# Finding the share of Zn replaced by Hg that gives ZnS (zinc blende) the wanted volume per atom

Let's find which share of Zn replaced by Hg brings the volume per atom of ZnS (zinc blende) to 20.77 Å³, within 0.30 Å³. The calculations use PBEsol in VASP 6.6.1. Runs exist for 0, 25, 50, 75 and 100 %. Those are the only settings we can pick from.

Our first setting is 0 %, and it gives 19.23 Å³. So the opening run was at the edge of the range, and it gave too low a value. There is no room to go further out, which means every remaining candidate is on one side. We take 50 % next and get 22.15 Å³.

A straight line through the last two results hits the target at roughly 26 %. The nearest setting to that is 25 %, which gives 20.66 Å³. Since this is within the tolerance of the target value, there is no need for another run.